## Films with (100) faces: search by electron affinity

Among 10 films with (100) faces, one with an electron affinity of 4.814 eV (tolerance 0.090 eV) is wanted. Candidates are calculated singly with PBEsol in GPAW. All calculations start from structures relaxed with LDA.

Previous calculations provide the band gap of every candidate, as listed below.

```
candidate       crystal structure    film  band gap (eV)
PbClF(100)                 P4/nmm  10.0 Å           3.37
Si2GeC(100)                Pmn2_1  10.1 Å           0.28
GaInSb2(100)               Pmn2_1   8.8 Å           0.98
Li2HfO3(100)                 C2/m  14.0 Å           4.00
ZrTiO4(100)                 I-4m2   5.8 Å           2.50
GaCu2BSe4(100)                I-4  13.3 Å           0.28
GaTlSe2(100)               I4/mcm  11.7 Å           0.51
TiO2(100)                    C2/m  17.3 Å           2.74
Sc2SeS2(100)                I-4m2   7.6 Å           0.44
YBiTeO2(100)                 I4mm   7.8 Å           1.29
```

The choice of candidate follows a trend seen in earlier results for films with (100) faces: a larger band gap mostly comes with a smaller electron affinity. We start with PbClF(100). Its electron affinity comes out as 2.862 eV. The value falls short. GaTlSe2(100), with a smaller band gap of 0.51 eV, is tried next and gives 4.844 eV. It is the crystal that was looked for, found after two runs.